Goal: find the biaxial strain in the (100) plane at which the minimum direct gap of BeCl2 (Ibam) reaches 7.229 eV, within 0.007 eV. Calculated with r2SCAN+D3(BJ) in VASP 6.6.1. The available settings are -2, -1, 0, +1 and +2 %. Nothing in between can be run.

Started at 0 %. Result: 7.324 eV. Over the target. A second setting is needed, +1 %. Result is 7.349 eV. Last step made it worse. Reversed to −2 %. Value: 7.233 eV. Close enough to 7.229 eV. Search done after three runs.

All runs so far, in the order they were made:

```
strain (%)  minimum direct gap (eV)
0                             7.324
1                             7.349
−2                            7.233
```